We calculate the refractive index of 10 crystals of space group Cmcm one by one with PBEsol in the unnamed plane-wave code until one lands within 0.020 of 1.921. Earlier calculations supply the band gap for every candidate. The table collects these values.

```
candidate	band gap (eV)
BaSr2O3	2.697
Mg3SeS2	3.007
ThNaCuS3	1.823
MgGeO3	2.769
SrZnO2	2.118
MgSiO3	4.950
BaCaSO	2.035
MgSnO3	1.989
ZrAl2O5	4.773
NaBF4	7.934
```

Earlier results for crystals of space group Cmcm show that a larger band gap mostly goes with a lower refractive index. This guides the choice of the next candidate.

The first candidate is MgSiO3, with a refractive index of 1.851.

Too low. The next choice is Mg3SeS2, with a smaller band gap of 3.007 eV, and it returns 2.439.

A linear estimate places the target at about 4.719 eV in band gap, so we run ZrAl2O5, whose band gap of 4.773 eV is nearest. The result is 1.925.

The result lies within the tolerance, so this is the crystal we look for, found after three runs.